The search looks among 13 films that contain zirconium for one with an electron affinity of 4.43 eV, to within 0.10 eV. Candidates are calculated one after the other with PBE in Quantum ESPRESSO 7.5. All structures used here had previously been relaxed with PBEsol. Earlier calculations give the band gap of each candidate, as listed below.

```
candidate	crystal structure	film	band gap (eV)
ZrS2(010)	P2_1/c	12.7 Å	0.764
ZrO2(001)	rutile	6.5 Å	3.989
ZrGeO4(100)	I-4m2	3.8 Å	3.317
Zr3Sn3Te2S10(110)	–	8 Å, Te at the surface	0.312
Zr2AuIrSn2(11-20)	R3m	4.5 Å	0.160
Zr3Si3Se4O8(001)	–	8 Å, Se at the surface	0.320
ZrSiO4(001)	–	8 Å, O at the surface	4.173
SrZrO3(100)	Pnma	11.6 Å	3.670
ZrHfO4(010)	P2_1/m	3.6 Å	3.637
ZrSnS4(110)	–	8 Å, S at the surface	0.927
Zr3Si3S4O8(001)	–	8 Å, S at the surface	1.264
Zr2SO3(100)	–	10 Å, S at the surface	1.402
ZrHfS4(010)	P2_1/c	12.5 Å	0.995
```

For films that contain zirconium, earlier results suggest that the electron affinity is mostly smaller where the band gap is larger. The choice of candidates follows this trend.

The first candidate is ZrHfO4(010), with an electron affinity of 2.43 eV. The result is below the target. The next candidate, ZrHfS4(010), has a smaller band gap of 0.995 eV and gives 5.44 eV. A straight line through the last two results puts the target at a band gap of about 1.882 eV. Among the crystals left, Zr2SO3(100) comes nearest, at 1.402 eV, and gives 5.17 eV. That is too high, so a crystal with a larger band gap comes next: ZrGeO4(100), whose band gap is 3.317 eV. It gives 4.41 eV. This is the crystal the search was looking for, found after four runs.